**The maximum gap near the Fermi level of gallium-doped crystals that contain nitrogen and the search for a target value**

The question is which of 12 gallium-doped crystals that contain nitrogen has a maximum gap near the Fermi level within 0.200 eV of 3.575 eV. Calculations with r2SCAN in VASP are made for one candidate after another. The candidates are listed below together with their change in volume per atom. Each value is taken from earlier calculations.

```json
[
  {"candidate": "Sc2AlIn3N6", "crystal structure": "Pm", "defect": "Ga-doped, cell of 24 atoms", "change in volume (%)": -0.50},
  {"candidate": "Si3N4", "crystal structure": "I-43d", "defect": "Ga-doped, cell of 28 atoms", "change in volume (%)": 2.20},
  {"candidate": "MgSiN2", "crystal structure": "I-42d", "defect": "Ga-doped, cell of 40 atoms", "change in volume (%)": -0.33},
  {"candidate": "SiN2", "crystal structure": "Pa-3", "defect": "Ga-doped, cell of 24 atoms", "change in volume (%)": 2.93},
  {"candidate": "Ti5SiN8", "crystal structure": "I-4", "defect": "Ga-doped, cell of 28 atoms", "change in volume (%)": -0.06},
  {"candidate": "Si3Ge3N8", "crystal structure": "P3", "defect": "Ga-doped, cell of 28 atoms", "change in volume (%)": 0.95},
  {"candidate": "AlIn3N4", "crystal structure": "Pm", "defect": "Ga-doped, cell of 32 atoms", "change in volume (%)": 0.57},
  {"candidate": "BaSi6N8O", "crystal structure": "Imm2", "defect": "Ga-doped, cell of 32 atoms", "change in volume (%)": 2.14},
  {"candidate": "SiGeSnN4", "crystal structure": "Imma", "defect": "Ga-doped, cell of 28 atoms", "change in volume (%)": 0.57},
  {"candidate": "YScInN3", "crystal structure": "P3m1", "defect": "Ga-doped, cell of 24 atoms", "change in volume (%)": -1.97},
  {"candidate": "AlIn2N3", "crystal structure": "P3m1", "defect": "Ga-doped, cell of 36 atoms", "change in volume (%)": 0.44},
  {"candidate": "Sc3AlInN5", "crystal structure": "Cm", "defect": "Ga-doped, cell of 30 atoms", "change in volume (%)": -1.01}
]
```

Earlier results for gallium-doped crystals that contain nitrogen point to a relation between change in volume per atom and maximum gap near the Fermi level. A larger change in volume per atom mostly comes with a larger maximum gap near the Fermi level. The search is guided by this relation.

The first candidate, Ga-doped YScInN3, gives 1.464 eV. Since the result is too low, Ga-doped Ti5SiN8 is chosen next for its larger change in volume per atom of -0.06 %. It yields 1.545 eV. Being below the target, this calls for a candidate with a larger change in volume per atom. Ga-doped BaSi6N8O, at 2.14 %, gives 4.429 eV. A straight line through the last two points indicates a change in volume per atom of about 1.49 %, and Ga-doped Si3Ge3N8, whose change in volume per atom of 0.95 % is the nearest among the rest, returns 3.451 eV. This crystal is therefore the one that was sought.